The Young's modulus across crystals of space group Pmm2 that contain copper: finding a match to a target

The task is to find, among 10 crystals of space group Pmm2 that contain copper, a crystal whose Young's modulus is 160 GPa to within 3 GPa. Candidates are computed one by one with SevenNet-0 in SevenNet. The following table collects the mean nearest-neighbour distance of the candidates, as found in earlier calculations.

| candidate | mean nearest-neighbour distance (Å) |
|---|---|
| AlCu6Sn | 2.60 |
| In2CuAg4Au | 2.89 |
| Co3Cu3Sn2 | 2.58 |
| NiCu5Sn2 | 2.62 |
| CoCuAuPt | 2.67 |
| In3Cu2Au2Sn | 2.74 |
| Mn2NiCuBiSb | 2.61 |
| Cu2AgAu | 2.71 |
| CoNi2Cu | 2.45 |
| Ni3Cu3Sn2 | 2.60 |

For crystals of space group Pmm2 that contain copper, previous results suggest that the Young's modulus is mostly lower where the mean nearest-neighbour distance is larger. The choice is guided by this.

We start with Ni3Cu3Sn2, whose Young's modulus comes out as 76 GPa.

The value is below the target, so we turn to a crystal with a smaller mean nearest-neighbour distance. For CoNi2Cu, at 2.45 Å, the result is 160 GPa.

So this crystal is the answer, matching 160 GPa closely enough.